**Screening films with (110) faces for a target ionisation energy**

The task is to find, among 8 films with (110) faces, one whose ionisation energy is 5.39 eV within 0.04 eV. Calculations use rev-vdW-DF2 in CP2K, one crystal at a time. Structural relaxation used a different method, PBE. Earlier calculations give the following band gap for the candidates.

```
candidate	crystal structure	film	band gap (eV)
GaCuSe2(110)	I-42d	4.0 Å	1.76
SiSnC2(110)	I-42d	10.1 Å	0.49
AgGaS2(110)	I-42d	8.2 Å	1.53
TiPtSi(110)	half-Heusler	10.4 Å	0.15
ReMoTe2S2(110)	Imm2	10.2 Å	0.20
Si2Sn(110)	Imma	5.8 Å, H-capped	2.24
GaSb(110)	zinc blende	13.2 Å	0.33
TaAgS3(110)	Cmcm	6.6 Å	0.41
```

Among films with (110) faces, a larger band gap has mostly gone with a higher ionisation energy in earlier results, and the choice follows this.

Calculated first, ReMoTe2S2(110) has an ionisation energy of 4.73 eV.

The result falls short, so the search moves to a larger band gap: AgGaS2(110) (1.53 eV) yields 6.15 eV.

The result exceeds the target, so the search moves to a smaller band gap: SiSnC2(110) (0.49 eV) yields 5.39 eV.

With this result the search is complete: this crystal meets 5.39 eV.